**Matching a desired effective electron mass across crystals that contain gallium**

Calculations with SIESTA 5.4.2 at the vdW-DF level are applied to 10 crystals that contain gallium, one at a time, to find a crystal whose effective electron mass is 0.363 mₑ within 0.006 mₑ. The structures had been optimised beforehand with PBEsol, a different method from that of the present calculations. For each of the candidates, the minimum direct gap has already been calculated in earlier work, and these values are collected in the table below.

```
candidate            minimum direct gap (eV)
ScAl2Ga5O12 (R3)                         3.7
Zn4Ga2O7 (P6_3/mmc)                      1.4
LaAl2Ga5O12 (R3)                         2.9
AlGa2BN4 (Pm)                            3.2
Ga2InBN4 (Pm)                            1.5
ScAlGaInO6 (R3)                          3.3
YGa2BN4 (Pm)                             1.9
YAl2Ga5O12 (R3)                          3.4
Al2Ga5BiO12 (R3)                         2.7
ScGa2BN4 (Pm)                            2.7
```

For crystals that contain gallium, earlier results show that the minimum direct gap and the effective electron mass mostly rise together, with a larger minimum direct gap usually coinciding with a larger effective electron mass, and the search made use of this.

1. Calculated first, YGa2BN4 has an effective electron mass of 0.228 mₑ.
2. Too low a result leads next to ScAlGaInO6, whose minimum direct gap of 3.3 eV is larger, and the calculation gives 0.362 mₑ.

This value matches the target of 0.363 mₑ within the tolerance, so this crystal is the one sought.